**Finding the pressure at which Si2Ge3Sn2C (R3m) reaches a target mean nearest-neighbour distance**

The aim of this numerical experiment is to find the pressure at which the mean nearest-neighbour distance of Si2Ge3Sn2C (R3m) reaches 2.354 Å, within 0.001 Å, using PBEsol calculations in SIESTA. Only the settings 0, 1, 2 and 3 GPa are admissible in the runs, which means that the search proceeds over these values alone.

A first calculation at 2 GPa gives a value of 2.363 Å.

As the current result is too high and pressure usually brings the atoms closer together, the search continues on the side this indicates, with 3 GPa. That run gives 2.354 Å.

That is close enough to the target, so the search stops at this point, having taken two runs.